Setting the density of TaNbCN (P-6) by varying the strain along [0001] under uniaxial stress

Calculations with PET-OMat-S in UPET 0.3.1 are used to find the strain along [0001] under uniaxial stress at which TaNbCN (P-6) has a density of 10.275 g/cm³, to within 0.010 g/cm³. No settings other than -2, -1, 0, +1 and +2 % were considered in the runs.

A first run at 0 % gives 10.395 g/cm³.

The result is too high, and stretching a crystal usually lowers its density. The next setting is therefore +2 %, for which 10.281 g/cm³ is obtained. The target is thus met within the tolerance after two runs.